The band gap of Mg2Si (antifluorite) is to be brought to 0.70 eV, with a tolerance of 0.02 eV, by varying the thickness of a film with (111) faces. All values are obtained from r2SCAN calculations in VASP. Only a limited set of settings is available for the calculations, namely 3.7, 7.3, 11 and 14.6 Å.

At 7.3 Å, the calculation yields 1.00 eV. A value above the target is obtained, and a second point is needed to see the trend. At 3.7 Å, the result is 1.16 eV. The result moved away from the target. A run is therefore made on the other side, at 11 Å, and 0.81 eV is obtained. As the previous step was correct in direction but short of the target, the next run is made at 14.6 Å, giving 0.71 eV. This is within the tolerance, and the search is ended.

The runs are collected in the following table, in the order in which they were made.

```
thickness (Å)  band gap (eV)
7.3                     1.00
3.7                     1.16
11                      0.81
14.6                    0.71
```